Task: find the biaxial strain in the (0001) plane at which AlN (wurtzite) has a mean nearest-neighbour distance of 1.886 Å ± 0.001 Å, using PBE in Quantum ESPRESSO 7.5. You can run the calculation at -1.5, -1, -0.5 and 0 %, but at no other setting.

A first calculation at 0 % yields 1.904 Å.

The current result is too high. Because stretching a crystal usually moves its atoms apart, the step goes to -0.5 %. It gives 1.898 Å.

A straight line through the last two runs reaches the target near -1.50 %. The nearest available setting is -1.5 %, which gives 1.886 Å.

The result is close enough to 1.886 Å, and the search ends here.